**Screening crystals that contain selenium for a given formation energy**

The aim is to find, among 11 crystals that contain selenium, one with a formation energy of -0.276 eV/atom, to within 0.030 eV/atom. Candidates are calculated one after another with LDA, using CP2K.

For each candidate, the mean nearest-neighbour distance is already available from earlier work. The table lists them.

| candidate | structure | mean nearest-neighbour distance (Å) |
|---|---|---|
| Hg7SeS6 | Imm2 | 2.5278 |
| Bi3Se4 | R-3m | 2.8970 |
| Ge2TeSe | R-3m | 2.8197 |
| Zn2SeS | Amm2 | 2.4343 |
| MgZnSe2 | R-3m | 2.6499 |
| Mo3Se5S | Cm | 2.4535 |
| MgZn3Se2S2 | C2 | 2.3511 |
| MgAlGaSe4 | I-4 | 2.4170 |
| Ge4Sn2Te3Se3 | Cm | 2.6993 |
| Ga4TeSe2S | Cm | 2.4232 |
| Hg5Se4S | R3m | 2.6002 |

Among crystals that contain selenium, a larger mean nearest-neighbour distance has mostly gone with a higher formation energy in earlier results. The search uses this to pick candidates.

The search begins with Zn2SeS, whose formation energy is -0.441 eV/atom.

Since the value lies below the target, we take Hg5Se4S, whose mean nearest-neighbour distance is larger at 2.6002 Å. Its result is -0.211 eV/atom.

A straight line through the last two results puts the target at a mean nearest-neighbour distance of about 2.5533 Å. Of the crystals left, Hg7SeS6 comes nearest, at 2.5278 Å, and gives -0.264 eV/atom.

The result is within the tolerance. This is the crystal we were searching for.